To find a crystal with a mean nearest-neighbour distance of 1.8924 Å within 0.0300 Å among 11 crystals that contain copper, candidates are calculated one after another with PBE+D3(BJ) in CP2K 2026.2. The table gives the known mean atomic mass of every candidate.

```
candidate	mean atomic mass (u)
La2CuO4 (I4/mmm)	57.9
AlGaCu2O4 (P-3m1)	36.0
Cu2AgN (P4/mmm)	62.2
InCuO (C2/c)	64.8
CuCl (wurtzite)	49.5
CuCl2 (fluorite)	44.8
AlCuO2 (R-3m)	30.6
CuAuICl (Pmm2)	105.7
CuCl2 (P4/mmm)	44.8
CuBiO3 (R-3c)	64.1
CuAg5Sb2 (Pm)	105.8
```

Earlier results for crystals that contain copper show that those with a higher mean atomic mass mostly have a larger mean nearest-neighbour distance, and this guides the choice of candidates. For CuAuICl, the first candidate, the result is 2.6674 Å. Since the result exceeds the target, the next choice is CuCl, whose mean atomic mass of 49.5 u is lower. It yields 2.2913 Å. This is too high, so a crystal with a lower mean atomic mass is next: AlCuO2, with 30.6 u. It gives 1.8914 Å. The search therefore ends here, with this crystal as the one sought.